The aim is to find the pressure at which NiPtSi2 (Pmn2_1) attains a mean nearest-neighbour distance of 2.3340 Å (tolerance 0.0020 Å). Calculations with PBEsol in VASP are used to answer this. The admissible settings are limited to 0, 3, 6, 9 and 12 GPa.

Starting at 0 GPa, the value obtained is 2.3447 Å.

At this stage the result is too high. It is known that pressure usually brings the atoms closer together. The search therefore moves to 3 GPa, where the value is 2.3344 Å.

This lies within the tolerance, and the search ends here.